Among 10 crystals that contain lithium, one with a refractive index of 1.912 to within 0.020 is sought. Candidates are calculated one after another, using PBEsol in Quantum ESPRESSO 7.5. The band gap of each candidate is known from earlier calculations and is listed below.

| candidate | structure | band gap (eV) |
|---|---|---|
| LiSbF6 | Fm-3m | 4.78 |
| NaLiH2 | P4/mmm | 3.50 |
| LiI | wurtzite | 4.31 |
| RbLi3I4 | Pm-3m | 3.32 |
| Li4SeS | P4/mmm | 2.80 |
| Li8TeS3 | Pm-3m | 2.36 |
| Na3LiBr4 | Pm-3m | 4.18 |
| NaLiSe | P4/nmm | 2.40 |
| Li8Se3S | Pm-3m | 2.81 |
| NaLiTe | P4/nmm | 2.29 |

Among crystals that contain lithium, a larger band gap has in earlier results mostly gone with a lower refractive index, and the choice is made accordingly.

Li8TeS3 is calculated first. Its refractive index is 2.074. The result is too high. The next candidate therefore has a larger band gap: Li8Se3S, at 2.81 eV, which gives 2.078. The result for Li8Se3S moved away from the target, contrary to the rule of thumb, so the band gap alone does not determine the outcome. The search continues. As the result lies above the target, RbLi3I4 is chosen next for its larger band gap of 3.32 eV. It yields 1.916. This lies within the tolerance, which identifies this crystal as the one sought.